The goal was to identify which of 13 films that contain magnesium has a band gap of 0.641 eV to within 0.090 eV. For this purpose, the band gap was calculated with PBE in the unnamed code, one candidate after another.

The following table gives, for each candidate, the mean nearest-neighbour distance known from earlier calculations.

<table>
<tr><th>candidate</th><th>crystal structure</th><th>film</th><th>mean nearest-neighbour distance (Å)</th></tr>
<tr><td>Mg2ZnO3(010)</td><td>Immm</td><td>8.6 Å</td><td>2.1189</td></tr>
<tr><td>MgIn3Ag2(10-10)</td><td>–</td><td>10 Å, Ag at the surface</td><td>2.8461</td></tr>
<tr><td>Mg2ZnCdO4(010)</td><td>Cm</td><td>8.4 Å</td><td>1.9749</td></tr>
<tr><td>MgAlAu2(10-10)</td><td>P6_3/mmc</td><td>7.6 Å</td><td>2.6492</td></tr>
<tr><td>Li2MgZnAg4(10-10)</td><td>R-3m</td><td>6.6 Å</td><td>2.6814</td></tr>
<tr><td>MgS2(11-20)</td><td>R-3m</td><td>15.9 Å</td><td>2.2591</td></tr>
<tr><td>K2MgMnF6(110)</td><td>C2/m</td><td>12.4 Å</td><td>2.1319</td></tr>
<tr><td>MgZn2Te3(11-20)</td><td>P3m1</td><td>6.7 Å</td><td>2.6544</td></tr>
<tr><td>Mg2PdPt(010)</td><td>C2/m</td><td>9.0 Å</td><td>2.6703</td></tr>
<tr><td>MgCdTe2(11-20)</td><td>R3m</td><td>13.9 Å</td><td>2.7970</td></tr>
<tr><td>MgTiTlAg(110)</td><td>F-43m</td><td>4.8 Å</td><td>2.8017</td></tr>
<tr><td>CaMgGe(110)</td><td>half-Heusler</td><td>19.2 Å</td><td>2.8866</td></tr>
<tr><td>Mg3ZnIn2(010)</td><td>P-62m</td><td>9.9 Å</td><td>2.9796</td></tr>
</table>

Earlier results for films that contain magnesium show that those with a larger mean nearest-neighbour distance mostly have a smaller band gap, and this trend guided the choice among the candidates. The first candidate, MgZn2Te3(11-20), gives a band gap of 1.899 eV. As the value lies above the target, the search continued with Mg3ZnIn2(010), which has a larger mean nearest-neighbour distance of 2.9796 Å and gives 0.000 eV. A straight line through the last two results puts the target at a mean nearest-neighbour distance of about 2.8698 Å. Of the candidates left, CaMgGe(110) comes nearest, with 2.8866 Å. It gives 0.640 eV. The crystal thus meets the target of 0.641 eV within the tolerance and is the one the search was aimed at.